We have 12 crystals of space group Immm to choose from. We want one with a maximum atomic spin moment of 1.591 μB, give or take 0.100 μB. Each candidate is calculated in turn with PBE in SIESTA. We did not relax the structures with the same method. That step was done with PBEsol.

From earlier calculations, each candidate has a known density of states near the Fermi level. The table collects them.

```
candidate  DOS within 0.2 eV of the Fermi level (states/eV per atom)
Co2Pd                                                           1.11
AlCo2Rh                                                         0.97
AlCo2Ir                                                         0.99
Nb2CrCN2                                                        0.51
Ni2Pt                                                           1.46
Zr2VN3                                                          0.45
Ni2Au                                                           1.64
Ni2Pd                                                           1.59
Mn2CoO3                                                         0.56
CrGaF5                                                          0.16
CrGa4                                                           0.41
CoMo3                                                           1.04
```

To choose, we use what earlier results show for crystals of space group Immm. Those with a higher density of states near the Fermi level mostly have a smaller maximum atomic spin moment.

We begin with Ni2Pt and get 0.706 μB.

The result is too low. We move to a lower density of states near the Fermi level and take CoMo3 (1.04 states/eV per atom). It gives 1.133 μB.

The linear estimate from the last two results is a density of states near the Fermi level of about 0.59 states/eV per atom. Mn2CoO3, at 0.56 states/eV per atom, is the nearest one left. Its result is 4.171 μB.

From the last two results, a straight line points to a density of states near the Fermi level of roughly 0.97 states/eV per atom. We take AlCo2Rh, with 0.97 states/eV per atom, as the closest. It gives 1.624 μB.

Target met: AlCo2Rh comes out at 1.624 μB. In total we made four runs.